# Tuning the volume per atom of Si2GeO6 (C2) by varying the biaxial strain in the (001) plane

The task is to find the biaxial strain in the (001) plane at which Si2GeO6 (C2) has a volume per atom of 13.620 Å³, within 0.020 Å³. For this, calculations are made with rigid-ion Morse in LAMMPS. Calculations can be run only at the following settings: -0.5, 0, +0.5 and +1 %.

A value of 13.745 Å³ is found in the first run, which is made at 0 %. The result obtained so far is too high. This can be corrected by using the fact that stretching a crystal usually gives it more volume. On that basis -0.5 % is chosen, giving 13.620 Å³. The required accuracy has been reached, and the search is finished with two runs.